Setting the minimum optical phonon frequency of La2O3 (P6/mmm) through the biaxial strain in the (0001) plane

I search for the biaxial strain in the (0001) plane that gives La2O3 (P6/mmm) a minimum optical phonon frequency of 74.23 cm⁻¹, within 0.90 cm⁻¹. The runs use PBEsol in VASP. I can run the calculations at -2, -1, 0, +1 and +2 % and at no other settings.

The first run, at +1 %, gives 69.36 cm⁻¹. That falls short of the target, but one run alone does not show which way to go. At -1 % I get 77.97 cm⁻¹.

A straight line through the last two results points to about -0.1 %. I run 0 %, the closest setting available, and it gives 73.91 cm⁻¹. So 0 % does it, with 73.91 cm⁻¹, after three runs.